# Matching a target Grüneisen parameter within a set of crystals that contain ruthenium

The search covers 16 crystals that contain ruthenium. Target: a Grüneisen parameter of 2.526, within 0.040. Each run is one PBEsol calculation in VASP 6.6.1 for one candidate.

Earlier calculations give the formation energy of each candidate:

| candidate | structure | formation energy (eV/atom) |
|---|---|---|
| ZrNiRuSi2 | I-4m2 | -0.841 |
| TiAlRu2 | Heusler | -0.737 |
| LaRu2P2 | I4/mmm | -1.090 |
| Co2RuSi3 | P4/mmm | -0.578 |
| HfRuSi | Pnma | -0.950 |
| Al3Ru2 | I4/mmm | -0.679 |
| IrRu3 | Cu3Au type | 0.022 |
| Al2CuRu | P4/mmm | -0.511 |
| TiNbRu6 | P4/mmm | -0.151 |
| ScRu | CsCl type | -0.490 |
| YRu2Si2 | I4/mmm | -0.932 |
| HfPdRuSi2 | I-4m2 | -0.754 |
| In2Ru | Fddd | 0.031 |
| Ti3RuOs2 | P-3m1 | -0.735 |
| Al2NiRu | Heusler | -0.684 |
| TaRuN | P4/nmm | -0.689 |

Among crystals that contain ruthenium, earlier results link formation energy and Grüneisen parameter: those with a higher formation energy mostly have a larger Grüneisen parameter. This helps us pick. We start with Ti3RuOs2. The result is 1.694. Below the target. Next candidate: TiNbRu6, with a higher formation energy of -0.151 eV/atom. Result: 2.534. This is the crystal we wanted. It took two runs.